I am searching for the biaxial strain in its plane that brings the minimum direct gap of GeSnSe2 (single layer) to 1.25 eV, within 0.01 eV. Each run is a rev-vdW-DF2 calculation in VASP 6.6.1. The settings open to me are 0, +1.2, +2.4 and +3.6 %, and nothing else.

I started at +1.2 % and got 1.21 eV. Below target. One run is not enough to choose a direction, so next is +2.4 %, giving 1.24 eV. Good enough: the result is within tolerance, and I made two runs in total.